## Finding a crystal with a set transverse speed of sound among crystals of three elements

I searched 8 crystals of three elements for one with a transverse speed of sound of 5.769 km/s, allowing 0.100 km/s either way. The transverse speed of sound of each candidate came from a separate r2SCAN calculation in the unnamed code. Previous calculations provide the volume per atom of all candidates, as follows:

| candidate | structure | volume per atom (Å³) |
|---|---|---|
| GaBP2 | P3m1 | 15.785 |
| TaVC | P3m1 | 12.357 |
| NiAgSn2 | P-3m1 | 19.794 |
| HfNb3N4 | P-6m2 | 10.870 |
| TiWC | P3m1 | 12.493 |
| ThAl8Pd4 | I4/mmm | 16.399 |
| Ti3NbN4 | Pm-3m | 9.833 |
| Cu2BrCl | P-4m2 | 20.860 |

Earlier results for crystals of three elements show that those with a larger volume per atom mostly have a lower transverse speed of sound. That gives a sensible way to choose which candidate to try. The search begins with TiWC. Its transverse speed of sound is 3.489 km/s. The value is too low. Going to a smaller volume per atom leads to Ti3NbN4 at 9.833 Å³, which gives 5.784 km/s. That is close enough to 5.769 km/s, so the search stops with this crystal.